## Searching among crystals that contain palladium for a target volume per atom

We search 10 crystals that contain palladium for one whose volume per atom equals 14.6 Å³ within 0.4 Å³. Each candidate requires a calculation with PBE, carried out in VASP 6.6.1.

The mean atomic mass is already known for each candidate and is listed below.

| candidate | mean atomic mass (u) |
|---|---|
| Ni3Pd2PtSi2 (Pm) | 80 |
| GaAg3Pd3Sb (R3m) | 104 |
| Fe2CoPd (R3m) | 69 |
| InPdSn (P3m1) | 113 |
| Co3PdSi3Ge (R3) | 55 |
| CoNiPd2 (Pmm2) | 83 |
| Li2Pd2PtSN8 (C2/m) | 40 |
| NaPdPtSb (P3m1) | 112 |
| Ni2PdSn (F-43m) | 86 |
| CoPd2Si6 (Immm) | 49 |

In earlier results for crystals that contain palladium, the mean atomic mass and the volume per atom mostly rise together: a higher mean atomic mass goes with a larger volume per atom. This is used to select the next candidate. The first candidate is InPdSn, and its volume per atom comes out as 22.1 Å³. Too high. We move to a lower mean atomic mass and take Fe2CoPd, whose mean atomic mass is 69 u. The result is 12.8 Å³. A straight line through the last two results puts the target at a mean atomic mass of about 78 u. Of the remaining candidates, Ni3Pd2PtSi2 comes nearest (80 u), and it gives 12.9 Å³. Since the value lies below the target, Ni2PdSn follows, with its higher mean atomic mass of 86 u. It yields 14.4 Å³. This crystal is therefore the one that was sought, and the search ends here.